### Determination of the strain along [001] under uniaxial stress that gives SiGe3 (P-4m2) a specified volume per atom

For SiGe3 (P-4m2), the strain along [001] under uniaxial stress is sought at which the volume per atom equals 22.88 Å³ within a tolerance of 0.02 Å³. The volume per atom is calculated with PBE using GPAW 26.7.0. Calculations are available only at -1, 0, +1 and +2 %.

A first calculation at 0 % yields 22.98 Å³. Stretching a crystal usually gives it more volume, as is known. As the value so far is too high, the search continues with −1 %, which produces 22.88 Å³. The result meets the target of 22.88 Å³ within the tolerance, so the search stops after two runs.